### A search over share of Si replaced by Ge for the wanted shear modulus of Si (diamond)

Here is the question. At which share of Si replaced by Ge does the shear modulus of Si (diamond) reach 57 GPa, within 1 GPa? We answer it with PBE calculations in VASP 6.6.1. Nothing between the listed points is computed. The available settings are 0, 12.5, 50 and 75 %.

We start at 0 %. The result is 63 GPa.
With the extreme setting yielding an excessive value in the first run, the remaining candidates all lie on a single side. The subsequent calculation at 12.5 % returns 61 GPa.
The last two runs define a straight line. That line reaches the target around 38 %. So we go to 50 %, which gives 57 GPa.
This meets the target 57 GPa within the tolerance. No more runs are needed.

All the runs are collected in the table that follows. The order is the order in which they were made.

| share replaced (%) | shear modulus (GPa) |
|---|---|
| 0 | 63 |
| 12.5 | 61 |
| 50 | 57 |